Target: a band gap of 3.2 eV, within 0.1 eV. Candidates: 8 crystals of three elements. Method: LDA in CP2K, one candidate per run. Values of formation energy for each candidate, from earlier calculations, are listed below.

| candidate | formation energy (eV/atom) |
|---|---|
| Zn4Te3Se (P4mm) | -0.3299 |
| SnSiO4 (F-43m) | -2.1091 |
| NiCu5Sn2 (Pmm2) | 0.0116 |
| NaBiS2 (R-3m) | -0.8231 |
| Ga3InAs4 (P3m1) | -0.2675 |
| Al2SbP (R-3m) | -0.1888 |
| KAgO (I4/mmm) | -0.9129 |
| GaIn4N5 (Imm2) | -0.2933 |

For crystals of three elements, earlier results indicate that a higher formation energy mostly goes with a smaller band gap. The next candidate is chosen on this basis.

First run: KAgO, with a band gap of 1.6 eV. The result falls short of the target. The next candidate has a lower formation energy: SnSiO4 (-2.1091 eV/atom), which gives 3.2 eV. This crystal is the one sought, and the search ends.